### Controlling the maximum zone-centre vibration frequency of TiNiSi (half-Heusler) with the share of Ti replaced by Hf

To find the share of Ti replaced by Hf at which TiNiSi (half-Heusler) has a maximum zone-centre vibration frequency of 379.4 cm⁻¹ (within 1.0 cm⁻¹), I ran PBEsol calculations in VASP. We can run the calculations at 0, 25, 50, 75 and 100 % and at no other setting.

The first run is at 100 % and gives 347.5 cm⁻¹. The first result, taken at the outermost setting, was under the target. The search can only move one way from there, so 50 % followed, giving 377.1 cm⁻¹. That moved toward the target without reaching it, so the next run is at 25 %. It gives 383.1 cm⁻¹. Neither 25 % nor 50 % gets within the tolerance of the target value 379.4 cm⁻¹, although the target lies between their results and no setting lies between them. 50 % is nearer, at 377.1 cm⁻¹. Linear interpolation between the two gives about 40 %.